The aim here is to find the thickness of a film with (110) faces at which the ionisation energy of GaP (zinc blende) equals 5.84 eV to within 0.01 eV. The calculations use r2SCAN as implemented in the unnamed plane-wave code. Calculations are available only at 3.8, 9.6, 15.4 and 21.1 Å.

The first run, at 21.1 Å, gives 5.53 eV. A value that is too low at the extreme setting of the range leaves only one direction open. The search continued with 15.4 Å and obtained 5.54 eV. The result approached the target but did not reach it. A further step to 9.6 Å gives 5.56 eV. Moving further in the same direction, to 3.8 Å, gives 5.83 eV. This lies within the tolerance, and the search ends after four runs.

The table that follows gives each run from the preceding description in chronological order.

| thickness (Å) | ionisation energy (eV) |
|---|---|
| 21.1 | 5.53 |
| 15.4 | 5.54 |
| 9.6 | 5.56 |
| 3.8 | 5.83 |